**Biaxial strain in the (010) plane required for a given density of FeNiPdPt (Pmmm)**

For FeNiPdPt (Pmmm), the biaxial strain in the (010) plane is adjusted until the calculated density lies within 0.05 g/cm³ of 12.57 g/cm³. All runs use PET-OMat-S in UPET. Only the settings -2.4, -1.2, 0, +1.2 and +2.4 % can be computed.

Starting at 0 %, the result is 12.71 g/cm³.

Present result: too high. Relevant relation: stretching a crystal usually lowers its density. Next setting: +1.2 %. Result at +1.2 %: 12.57 g/cm³. The deviation from 12.57 g/cm³ is within the tolerance. The search is complete after two runs.